Among 8 single layers, one was sought whose ionisation energy came to 5.571 eV, to within 0.060 eV. The candidates were calculated one by one with PBE, using CP2K 2026.2. The calculations started from structures that had already been relaxed with PBEsol. Previous calculations supplied the band gap of all candidates, which are set out in the following table.

```
candidate,band gap (eV)
Ga2InSe3,1.8
AsCl3,3.0
GaIn5Se6,1.7
MgNiCl4,1.5
Bi2Te2Se,0.9
ZrS2,1.1
Ga2In4TeSe5,1.2
Pt3SnS8,1.4
```

For single layers, earlier work had found that the ionisation energy tended to be higher when the band gap was larger. This served as a guide in choosing candidates. Starting with Pt3SnS8, the calculation gave 6.190 eV. Since the result was too high, the search moved to Bi2Te2Se, a crystal with a smaller band gap of 0.9 eV. Its value was 4.692 eV. A straight line through the last two results put the target at a band gap of about 1.2 eV. Of the candidates left, Ga2In4TeSe5 came nearest, at 1.2 eV, and it gave 5.517 eV. This crystal was therefore the one sought, and the search ended after three runs.